Which of 11 crystals that contain aluminium has a formation energy of -2.30 eV/atom, within 0.03 eV/atom? We calculate the formation energy with MACE-MPA-0 in MACE, one candidate at a time.

Earlier calculations give the volume per atom of each candidate:

<table>
<tr><th>candidate</th><th>structure</th><th>volume per atom (Å³)</th></tr>
<tr><td>AlB3P4</td><td>P-4m2</td><td>13.43</td></tr>
<tr><td>TiAl2PbO6</td><td>P4/mmm</td><td>10.39</td></tr>
<tr><td>Al7NiPt2Ru4</td><td>P4mm</td><td>13.61</td></tr>
<tr><td>Al4NiCu</td><td>P4/mmm</td><td>15.76</td></tr>
<tr><td>GaAlN2</td><td>Pna2_1</td><td>11.18</td></tr>
<tr><td>AlIn3As3P</td><td>Pm</td><td>27.13</td></tr>
<tr><td>AlIr3</td><td>Cu3Au type</td><td>14.45</td></tr>
<tr><td>Al8Sb4AsP3</td><td>R3m</td><td>25.11</td></tr>
<tr><td>TiAlIr4</td><td>F-43m</td><td>16.02</td></tr>
<tr><td>Al2CoRu</td><td>I4mm</td><td>12.67</td></tr>
<tr><td>Al4Ga4As5P3</td><td>Pm</td><td>22.56</td></tr>
</table>

Earlier results on crystals that contain aluminium point to a trend: where the volume per atom is larger, the formation energy is mostly higher. This trend guides the choice. First we calculate Al2CoRu, which gives a formation energy of -0.64 eV/atom. Too high. A smaller volume per atom should help, so we try TiAl2PbO6 (10.39 Å³) and get -2.31 eV/atom. So this is the crystal we want. The search takes two runs in total.